The question here is at which pressure the band gap of Sr2ZrO4 (I4/mmm) reaches 5.192 eV, within 0.005 eV. We answer it with HSE06@PBE calculations in GPAW. The structures used here come from an earlier relaxation with PBEsol. Runs can only be done at the following settings: 0, 4, 8 and 12 GPa.

Our first run is at 0 GPa, with a result of 5.122 eV. With the first run at one end of the range and its value too low, the remaining choices all lie on one side. Running 8 GPa gives 5.189 eV. With that, the result is inside the tolerance and no further runs are needed.